### Search for a target minimum direct gap among crystals that contain selenium

Which of 13 crystals that contain selenium has a minimum direct gap of 3.32 eV, within 0.10 eV? To answer this, the minimum direct gap is computed for each candidate in turn, with mBJ in VASP. These calculations used structures relaxed in advance with LDA. The mean atomic mass of each candidate is already known and is listed below.

| candidate | mean atomic mass (u) |
|---|---|
| ZrSe2 (P4_2/nmc) | 83 |
| Cd2Sn2Se3S (R3m) | 91 |
| MgZn2Se3 (Imm2) | 65 |
| CdHgSeS (R3m) | 106 |
| Hg2SnSe4 (I-4) | 119 |
| Cs2Zn3SeN2 (P6/mmm) | 71 |
| ZnCdSe2 (P-4m2) | 84 |
| Zn4CdSe5 (I-4m2) | 77 |
| Zn8SeS7 (P3m1) | 52 |
| Pb3SeS2 (P-3m1) | 127 |
| Mg3Te2Se (P3m1) | 68 |
| HfHg2Se4 (I-4) | 128 |
| Cd3Te2Se (P3m1) | 112 |

In selecting candidates, use was made of the observation that crystals that contain selenium with a higher mean atomic mass mostly have a smaller minimum direct gap, according to earlier results.

The first calculation, for Cs2Zn3SeN2, yields a minimum direct gap of 1.82 eV.

To raise the result, a candidate with a lower mean atomic mass is selected: Zn8SeS7 (52 u), giving 3.30 eV.

As the result lies within the tolerance, the search ended with this crystal.